Setting pressure so that SiGeO4 (Imm2) has the wanted lattice parameter a

Search over pressure for SiGeO4 (Imm2): the lattice parameter a should come to 5.3612 Å within 0.0020 Å. Calculations: PET-MAD-S 1.6, UPET 0.3.1. Calculations can be done at 0, 2.5, 5 and 7.5 GPa only.

Run 1 at 0 GPa yields 5.4005 Å. The value so far is too high. Since pressure usually shortens the lattice parameters, the next setting is 5 GPa, which gives 5.3719 Å. A straight line through the last two runs reaches the target at about 6.9 GPa. Nearest available setting: 7.5 GPa, giving 5.3608 Å. That lies close enough to the target of 5.3612 Å, and the search stops here after three runs.